Searching crystals of space group R3m that contain nitrogen for a target elastic constant C13

Which of 10 crystals of space group R3m that contain nitrogen has an elastic constant C13 of 71.97 GPa, within 7.00 GPa? We calculate the elastic constant C13 for one candidate at a time, using MACE-MPA-0 in MACE.

Earlier calculations give the formation energy for each candidate. They are listed in the table below.

```
candidate,formation energy (eV/atom)
In5As4N,-0.0639
In5As2P2N,-0.0732
Ti3Nb2C2N3,-1.1729
Zr2HfNbN4,-1.5838
In8As4P3N,-0.1376
AlGa4P2N3,-0.4377
Ti4VCN4,-1.4889
HfTi2Ta2N5,-1.4569
HfTi4Nb2N7,-1.5521
ZrMoSiN,-0.5617
```

For crystals of space group R3m that contain nitrogen, earlier results show that the formation energy and the elastic constant C13 mostly move in opposite ways. So a higher formation energy points to a lower elastic constant C13. I chose candidates with this in mind.

1. Our first candidate is Ti3Nb2C2N3, with a calculated elastic constant C13 of 208.49 GPa.
2. Since the result is too high, we look for a higher formation energy. In5As4N has −0.0639 eV/atom. Its result is 38.51 GPa.
3. A straight line through the last two results puts the target at a formation energy of about −0.2822 eV/atom. Of the crystals left, In8As4P3N comes closest, at −0.1376 eV/atom. It gives 37.91 GPa.
4. With In8As4P3N, we got further from the target. This does not fit the rule of thumb. The formation energy is only part of the story. The search continues. Since the result is too low, we look for a lower formation energy. AlGa4P2N3 has −0.4377 eV/atom. Its result is 72.77 GPa.

This is within the tolerance of the target. So this is the crystal we were looking for.